Our aim was to identify, among 10 crystals that contain bismuth, a crystal with a band gap of 1.6 eV to within 0.1 eV. Each candidate's band gap was calculated in turn with r2SCAN+rVV10 in VASP. The structures used here were relaxed beforehand with rev-vdW-DF2. Below, each candidate appears with its mean atomic mass, which was available from the outset.

| candidate | mean atomic mass (u) |
|---|---|
| Ge2Bi3SbTe8 (Pm) | 136.8 |
| GaGeBiTe4 (R3m) | 123.1 |
| AgBiSeCl2 (Cmcm) | 93.3 |
| ScGeBiTe4 (R3m) | 119.6 |
| ScBiO3 (P4mm) | 60.4 |
| BiSb3Te4Se2 (R3m) | 124.3 |
| Ge2BiSbSe5 (P3m1) | 96.8 |
| NbPb2BiO6 (Pmm2) | 81.2 |
| Ca2Bi2Se5 (P-3m1) | 99.2 |
| Ge2BiSb3Te8 (Pm) | 124.3 |

Within crystals that contain bismuth, earlier results show the mean atomic mass and the band gap moving in opposite directions for the most part, with a higher mean atomic mass mostly meaning a smaller band gap, and this informed the order of the search.

A first calculation, for GaGeBiTe4, yielded a band gap of 0.0 eV. The result was too low. We therefore chose a candidate with a lower mean atomic mass, ScBiO3 with 60.4 u, and obtained 1.6 eV. This is the crystal that was sought, so the search ended here after two runs.